**Finding the biaxial strain in the (001) plane that gives ZnHgPb6Se8 (P2/m) its wanted band gap**

For ZnHgPb6Se8 (P2/m), we search for the biaxial strain in the (001) plane that brings the band gap to 0.642 eV, within 0.020 eV. Each run uses PBE in VASP 6.6.1. Only the settings -2.4, -1.2, 0, +1.2 and +2.4 % are available for a run, and the search stays within them.

The first run, at 0 %, gives 0.768 eV. Too high, and with only one run we cannot yet choose a direction. At -2.4 %, the second run yields 0.455 eV. From a straight line through the last two points, the target lies at about -1.0 %. The nearest setting, -1.2 %, gives 0.648 eV. The result falls within the tolerance, which completes the search.